For BN (wurtzite), the goal is a volume per atom of 9.800 Å³ within 0.200 Å³, and optB88-vdW calculations in SIESTA 5.4.2 are used to find the share of B replaced by Al that achieves it. Because the runs could be performed only at 0, 16.7, 66.7, 83.3 and 100 %, the search for the wanted value is restricted to these settings.

We begin at 100 %, which yields 10.730 Å³. With the first run at a limit of the range and its value too high, the search could move in one direction only. It turned next to 83.3 %, and the result was 9.865 Å³. The value is therefore acceptable, and the search concludes after two runs in total.